### Finding the biaxial strain in the (001) plane that gives Si3GeO8 (Cmmm) the wanted band gap

What we want is the biaxial strain in the (001) plane at which Si3GeO8 (Cmmm) has a band gap of 6.065 eV, give or take 0.030 eV. To find it, we run GLLB-SC calculations in GPAW 26.7.0. Just so it's clear where the structures come from, they had been relaxed with PBEsol beforehand, not with the method used for these values. Our options for the calculation are -1.5, 0, +1.5 and +3 %. Any answer has to be one of these.

First we try 0 %, which gives 6.416 eV. That's too high, and from one run we can't tell which way to move, so the next run is at −1.5 %. It gives 6.634 eV. A linear estimate from the last two runs points to about +2.4 %. Taking the nearest available setting, +3 %, we get 6.077 eV. Here the result is inside the tolerance, and the search is done after three runs.

All the runs just described are collected below, in the order they were carried out.

```
strain (%)	band gap (eV)
0	6.416
-1.5	6.634
3	6.077
```